### Dependence of the Fermi velocity of TiH (P4_2/mmc) on pressure

The question was at which pressure the Fermi velocity of TiH (P4_2/mmc) comes to 2.55 ×10⁵ m/s, within 0.01 ×10⁵ m/s. We answered it with LDA calculations in VASP. The calculations are limited to 0, 2.5, 5, 7.5 and 10 GPa.

We started at 0 GPa and obtained 2.51 ×10⁵ m/s. At the end of the range, the first run fell short of the target. This leaves only settings on one side as candidates. We therefore turn to 5 GPa. It gives 2.60 ×10⁵ m/s. Drawing a straight line through the last two results gives about 2.2 GPa for the target. The closest setting available, 2.5 GPa, gave 2.55 ×10⁵ m/s. This meets the tolerance. In total, the search required three runs.

The runs described in this section are listed below in the order of execution.

| pressure (GPa) | mean Fermi velocity (×10⁵ m/s) |
|---|---|
| 0 | 2.51 |
| 5 | 2.60 |
| 2.5 | 2.55 |